### Finding the pressure that gives SiGe (zinc blende) a chosen minimum direct gap

At what pressure does the minimum direct gap of SiGe (zinc blende) reach 2.29 eV, within 0.03 eV? We answer this with calculations using PBEsol in Quantum ESPRESSO 7.5. Only the following settings are available for runs: 0, 1.5, 3, 4.5 and 6 GPa.

The first run, at 0 GPa, gives 1.63 eV. An initial calculation at the limit of the range gave a value below the target. Only settings in one direction are therefore left, and 3 GPa follows with 1.99 eV. A straight line through the last two runs reaches the target at about 5.5 GPa. The nearest available setting is 6 GPa, which gives 2.30 eV. Since this is within the tolerance, the search is finished after three runs.